## Search among crystals of four elements for a prescribed density

PBE calculations in VASP are used to identify, among 13 crystals of four elements, a crystal whose density equals 7.5 g/cm³ within 0.2 g/cm³. One candidate is calculated at a time.

The following table gives the mean atomic mass of each candidate, which is known in advance.

| candidate | structure | mean atomic mass (u) |
|---|---|---|
| ZnSnPb6Te8 | P2/m | 153.0 |
| TiNbV2O8 | Pmmm | 30.9 |
| CoPd3Si3Ge | Pm | 66.9 |
| Ba2MnMoO6 | Fm-3m | 52.2 |
| NaLiSc2O4 | C2/m | 23.0 |
| ZnPb2Se2S | Cm | 111.6 |
| Na3Bi2PS6 | P-3m1 | 59.2 |
| Ag3Bi2AsS6 | P-3m1 | 84.1 |
| AlIn2As2P | I-4m2 | 72.9 |
| RbNaTa2O6 | P4/mmm | 56.6 |
| YAl3P2N2 | Cm | 32.5 |
| MgMn2Al4Ni | Pmmm | 37.6 |
| CaZrIn2O6 | R32 | 45.7 |

In previous results for crystals of four elements, the mean atomic mass and the density tend to rise together, so a higher mean atomic mass is taken to indicate a higher density when candidates are selected.

1. The search begins with RbNaTa2O6, for which a density of 7.2 g/cm³ is calculated.
2. A higher mean atomic mass is sought next because the value is too low, and CoPd3Si3Ge, with a mean atomic mass of 66.9 u, gives 7.6 g/cm³.

With this value, the target of 7.5 g/cm³ is reached, and this crystal was taken as the answer after two runs.